Search among crystals that contain indium for a target band gap

Of 11 crystals that contain indium, which reaches a band gap of 0.97 eV, within 0.06 eV? Calculations with PW91 in VASP answer this, one candidate at a time. Structures were relaxed beforehand with PBE. For all candidates the mean atomic mass is known and listed below.

| candidate | mean atomic mass (u) |
|---|---|
| In2S3 (R-3c) | 65.16 |
| Ca2In2O5 (Ima2) | 43.31 |
| InBi (R-3m) | 161.90 |
| Al5InAs3P3 (P1) | 47.28 |
| GaInSbP (P222_1) | 84.32 |
| AlIn5As3P3 (Cm) | 76.56 |
| Al2GaInN4 (P-4m2) | 36.82 |
| Ga2InAs3 (Imm2) | 79.84 |
| Ga3InN4 (P-43m) | 47.50 |
| In4Cu (I4/mmm) | 104.57 |
| InAu3O2 (Pmma) | 122.95 |

For crystals that contain indium, earlier results link a higher mean atomic mass to a smaller band gap in most cases. The choice follows this rule.

Ga3InN4 is calculated first and gives 0.85 eV. The value falls short of the target, so the next candidate has a lower mean atomic mass. Ca2In2O5, at 43.31 u, gives 1.01 eV. This is within the tolerance, and the search stops at this crystal after two runs.